Which of 8 crystals of space group P4mm has a band gap of 1.8 eV, within 0.1 eV? Calculations with AM05 in VASP, one candidate at a time, can find out. Structural relaxation was done beforehand, with r2SCAN.

The table below lists the mean atomic mass of each candidate, known beforehand.

| candidate | mean atomic mass (u) |
|---|---|
| Sr2Li2SeSF2 | 42.3 |
| Sr2Au2SeSF2 | 89.8 |
| TaVSi2P2 | 58.3 |
| ZrSnPb2O6 | 72.0 |
| TaVSi2AsP | 65.7 |
| Ba3ZrTi2O9 | 49.5 |
| TaVSi2As2 | 73.0 |
| Sr2Cu2SeSF2 | 56.4 |

A useful pattern holds for crystals of space group P4mm in earlier results: a higher mean atomic mass mostly comes with a smaller band gap.

Starting with TaVSi2As2, the calculation gives 0.0 eV. Since the value is below the target, Ba3ZrTi2O9 follows, its mean atomic mass of 49.5 u being lower. It returns 1.8 eV. This crystal fits, and the search ends here.